## Search over biaxial strain in the (001) plane for a chosen density of Si2Ge (Imm2)

We want the biaxial strain in the (001) plane at which Si2Ge (Imm2) has a density of 3.36 g/cm³, to within 0.01 g/cm³. To find it we run PBEsol in VASP 6.6.1 at several settings. Only -0.8, 0, +0.8 and +1.6 % are available as settings for a run.

We start at 0 % and get 3.42 g/cm³. The value so far is too high. Since stretching a crystal usually lowers its density, the next setting to try is +0.8 %, which gives 3.39 g/cm³. From the last two runs, a straight line predicts the target at roughly +1.60 %. The nearest setting on offer is +1.6 %. It yields 3.36 g/cm³. The result lies within the tolerance, and we stop the search at this point.

All runs from the steps above are gathered here in order of execution.

| strain (%) | density (g/cm³) |
|---|---|
| 0 | 3.42 |
| 0.8 | 3.39 |
| 1.6 | 3.36 |